Locating a crystal with a set maximum gap near the Fermi level among point defects in crystals that contain selenium

The maximum gap near the Fermi level of 10 point defects in crystals that contain selenium is calculated one candidate at a time, with PBE in SIESTA, until one reaches 0.67 eV within 0.02 eV. Earlier calculations give the distance to the site's neighbours for each candidate, as follows.

| candidate | crystal structure | defect | mean distance to neighbours (Å) |
|---|---|---|---|
| ZnCd3Se2S2 | Pm | 8.33% In, +1.2% biaxial strain in the (001) plane | 2.6936 |
| MnZn5Se6 | Pmm2 | Te-doped, cell of 24 atoms | 2.6727 |
| Zn2SeS | P-4m2 | Sb-doped, +3% biaxial strain in the (001) plane, cell of 32 atoms | 2.6095 |
| Cd3Se2S | R3 | P-doped, cell of 24 atoms | 2.5351 |
| MgCd4Se4S | Imm2 | 12.5% As | 2.6477 |
| TiGeSn2Se8 | P-4 | Ga-doped, cell of 24 atoms | 2.4648 |
| ZnCd3Se4 | P-43m | Au-doped, cell of 32 atoms | 2.6280 |
| MgZn4Se2S3 | R3m | 16.7% Cl | 2.7335 |
| Zn3CdSeS3 | P3m1 | Mg-doped, +3% biaxial strain in the (0001) plane, cell of 32 atoms | 2.4911 |
| MgZnSe2 | P6_3mc | 25% Cu | 2.4703 |

The choice is guided by earlier results for point defects in crystals that contain selenium: a larger distance to the site's neighbours usually comes with a smaller maximum gap near the Fermi level.

1. Sb-doped Zn2SeS is calculated first and gives 1.02 eV.
2. The value lies above the target, so MgZn4Se2S3 with 16.7% Cl is chosen for its larger distance to the site's neighbours, 2.7335 Å. It yields 0.52 eV.
3. The last two results, joined by a straight line, suggest a distance to the site's neighbours of about 2.6963 Å. The nearest candidate still available is ZnCd3Se2S2 with 8.33% In at 2.6936 Å. It gives 0.68 eV.

That is close enough to the target, and this crystal is the one looked for.